Finding the pressure that gives ZrHf3N2 (Amm2) a chosen volume per atom

For ZrHf3N2 (Amm2), I searched for the pressure that gives a volume per atom of 15.313 Å³ within 0.070 Å³, using calculations with PET-OMat-S in UPET. Runs were possible only at 0, 5, 10, 15 and 20 GPa, so I had to choose from these values.

I started at 0 GPa and got 15.686 Å³. Because pressure lowers the volume per atom, and my value was too high, I tried 5 GPa next and obtained 15.286 Å³. Since this lies within the tolerance, I took it as the final result and stopped. Between the runs, the value should pass exactly 15.313 Å³ at about 4.66 GPa, according to an interpolation.